Locating a given defect formation energy among point defects in crystals that contain rubidium

The aim was to find which of 9 point defects in crystals that contain rubidium had a defect formation energy of 3.131 eV, within 0.100 eV. The defect formation energy was calculated with PET-MAD-S 1.6 in UPET 0.3.1 for one candidate at a time.

Previously calculated values of the outward shift of the neighbours for the candidates were as follows.

```
candidate  crystal structure                               defect  mean outward shift of neighbours (Å)
Rb2WCl6                Fm-3m         Rb vacancy, cell of 35 atoms                                 -0.02
RbTlTe                  Pnma  Tl-on-Rb antisite, cell of 24 atoms                                 -0.04
Rb2AgPdF6             I4/mmm         Rb vacancy, cell of 29 atoms                                  0.06
RbAgF3      cubic perovskite         Rb vacancy, cell of 34 atoms                                  0.12
Rb2Li2SeS             P2_1/m          S vacancy, cell of 23 atoms                                  0.22
RbWN2F                P4/mmm         Rb vacancy, cell of 29 atoms                                  0.00
RbZn4As3              P4/mmm         Zn vacancy, cell of 31 atoms                                 -0.08
RbBiTe2             P6_3/mmc         Bi vacancy, cell of 31 atoms                                 -0.01
RbW2O6                 Fm-3m         Rb vacancy, cell of 35 atoms                                 -0.02
```

In earlier results for point defects in crystals that contain rubidium, crystals whose outward shift of the neighbours was larger mostly also had a higher defect formation energy. Candidates were chosen with this in mind.

The first calculation, for the Tl-on-Rb antisite in RbTlTe, yielded 1.527 eV.

Being too low, the result led to the choice of the Rb vacancy in Rb2AgPdF6, a crystal with a larger outward shift of the neighbours of 0.06 Å, which yielded 4.100 eV.

A straight line through the last two results put the target at an outward shift of the neighbours of about 0.02 Å. Of the candidates left, the Rb vacancy in RbWN2F came nearest, at 0.00 Å, and it gave 3.102 eV.

The crystal was therefore the one sought, and the search concluded.